PBEsol calculations with GPAW locate the biaxial strain in the (10-10) plane giving GeSn2Te3 (P-3m1) a density of 6.48 g/cm³ (tolerance 0.01 g/cm³). The accessible settings are restricted to -0.8, 0, +0.8 and +1.6 %.

At 0 %, the result is 6.60 g/cm³.

Because stretching a crystal usually lowers its density, a value that is too high points to +0.8 %. It gives 6.54 g/cm³.

The linear estimate is about +1.60 %. Its nearest available setting, +1.6 %, returns 6.48 g/cm³.

The result lies within tolerance, so the search stops after three runs.